**Determination of the biaxial strain in the (001) plane at which MgZn2O3 (Cm) attains a prescribed density**

The aim is to find the biaxial strain in the (001) plane that brings the density of MgZn2O3 (Cm) to 4.882 g/cm³, within 0.005 g/cm³. This is done by a sequence of calculations with LDA in Quantum ESPRESSO 7.5. The settings open to calculation are restricted to -1.5, -0.75, 0, +0.75 and +1.5 %.

A first calculation is made at +1.5 %, giving 4.872 g/cm³. The value obtained so far is too low. Since stretching a crystal usually lowers its density, the next run is made at +0.75 %, which gives 4.899 g/cm³. The search ends without a setting that satisfies the tolerance. The target of 4.882 g/cm³ is enclosed by the results for +0.75 % and +1.5 %, two neighbouring settings, and the smaller deviation is found at +1.5 %, where the value is 4.872 g/cm³. Linear interpolation places the target at about +1.22 %.